### TaAlO4 (C2/m): setting band gap by strain along [010] under uniaxial stress

This search looks for the strain along [010] under uniaxial stress at which the band gap of TaAlO4 (C2/m) comes to 4.025 eV, to within 0.008 eV. PBE calculations, run in VASP 6.6.1. We can compute at 0, +1.5, +3 and +4.5 %, and at no setting in between.

The starting run, at 0 %, yields 4.080 eV.

Starting at an end of the range gave a value that was too high. That leaves settings on one side only. The next run uses +3 % and gives 3.972 eV.

A straight line through the last two runs reaches the target near +1.5 %. Nearest available setting +1.5 % gives 4.025 eV.

This result is close enough to 4.025 eV, and the search ends.